Finding a target minimum direct gap in crystals that contain boron

We search 9 crystals that contain boron for one with a minimum direct gap of 3.528 eV, within 0.200 eV. Each candidate is calculated separately with vdW-DF-cx in Quantum ESPRESSO. All crystal structures had been relaxed with r2SCAN+rVV10 before these calculations. The table lists the known mean atomic mass of every candidate.

<table>
<tr><th>candidate</th><th>mean atomic mass (u)</th></tr>
<tr><td>ScB2N3 (Fmm2)</td><td>18.1</td></tr>
<tr><td>AlB2N3 (Fmm2)</td><td>15.1</td></tr>
<tr><td>BN (Fmm2)</td><td>12.4</td></tr>
<tr><td>BN (P6_3/mmc)</td><td>12.4</td></tr>
<tr><td>InB2N3 (Fmm2)</td><td>29.7</td></tr>
<tr><td>BN (wurtzite)</td><td>12.4</td></tr>
<tr><td>BN (zinc blende)</td><td>12.4</td></tr>
<tr><td>GaB2N3 (Fmm2)</td><td>22.2</td></tr>
<tr><td>BN (P-6m2)</td><td>12.4</td></tr>
</table>

For crystals that contain boron, those with a higher mean atomic mass mostly have a smaller minimum direct gap. We use this to choose the next candidate.

1. First candidate: InB2N3, with 2.985 eV.
2. The value is below the target. We move to a lower mean atomic mass and try GaB2N3 (22.2 u), which gives 3.558 eV.

That is the crystal we were after. The search ends.